At what share of Ga replaced by In does the lattice parameter a of AlGaAsP (R3m) reach 6.8896 Å, within 0.0100 Å? Calculations with PBEsol in Quantum ESPRESSO 7.5 answer this. The available settings are 0, 33.3, 66.7 and 100 %. No others can be computed.

We start at 66.7 % and get 6.9861 Å. That is too high. One run does not show which way to go, so we try 0 %. This gives 6.8073 Å. A straight line through the last two results points to 31 %. The nearest setting we can use is 33.3 %. It gives 6.8958 Å. This is within the tolerance. The search ends.

The following table gathers the runs above in the order made.

| share replaced (%) | a (Å) |
|---|---|
| 66.7 | 6.9861 |
| 0 | 6.8073 |
| 33.3 | 6.8958 |